## A crystal with a chosen formation energy among crystals of 5 elements

This entry searches 17 crystals of 5 elements for a formation energy of -0.9505 eV/atom within 0.1000 eV/atom, calculating one candidate at a time by PBE in VASP.

For each candidate, the table gives its volume per atom from earlier calculations.

| candidate | structure | volume per atom (Å³) |
|---|---|---|
| KMgNbWO6 | F-43m | 12.605 |
| Mg2ZnCd2Hg3Te8 | Cm | 35.101 |
| Sc3Ge2BiTe4Se4 | Pmm2 | 28.331 |
| Cd3Pb3Te3SeS2 | Cm | 28.216 |
| Zn2AlGa2InO8 | Cm | 11.334 |
| Al3Ga3Sb3AsP2 | P31m | 25.590 |
| Ta4NbWCN5 | Pm | 11.544 |
| ScZr2HfCu4Si8 | I4mm | 15.555 |
| MgZn2CdSe2S2 | P-42m | 24.016 |
| AlAuPt10AsP | Pmm2 | 15.997 |
| K2Li2HfTiN4 | I-42m | 16.516 |
| LuYTaNbO8 | P2 | 12.379 |
| GePbSb2TeSe4 | Cm | 30.491 |
| Cd2Sn2TeSeS2 | Pmm2 | 25.815 |
| ZrHfNb2VN5 | Imm2 | 10.929 |
| BaTiAlBO6 | R3 | 13.514 |
| Al3Ga3Sb3As2P | P31c | 26.119 |

The choice is guided by a trend seen earlier for crystals of 5 elements. Where the volume per atom is larger, the formation energy is mostly higher as well.

I start with BaTiAlBO6 and obtain -2.8503 eV/atom. Too low. I therefore pick GePbSb2TeSe4, whose volume per atom is larger at 30.491 Å³, and obtain -0.2437 eV/atom. On a straight line through the last two results the target lies at a volume per atom of about 25.888 Å³, so I go to Cd2Sn2TeSeS2, which comes nearest among the rest at 25.815 Å³. It yields -0.3726 eV/atom. The value exceeds the target. Next comes MgZn2CdSe2S2, with a smaller volume per atom of 24.016 Å³, and it gives -0.8479 eV/atom. That is too high, so I turn to a crystal with a smaller volume per atom: K2Li2HfTiN4, whose volume per atom is 16.516 Å³. It gives -0.8924 eV/atom. The search is complete after five runs, since this is the crystal sought.